This section locates, by PBE calculations in the unnamed code, the share of Ni replaced by Pd for which the volume per atom of FeNiPt (Cm) equals 13.88 Å³ within 0.08 Å³. Calculations are available only at 0, 25, 50, 75 and 100 %.

The calculation at 25 %, the starting point, gives 13.44 Å³.

The result lies below the target. To establish the direction, a second run at 75 % is needed, and it gives 14.22 Å³.

A straight line through the last two runs reaches the target at about 53 %. The nearest available setting, 50 %, gives 13.83 Å³.

With 13.83 Å³ at 50 %, the target is met after three runs.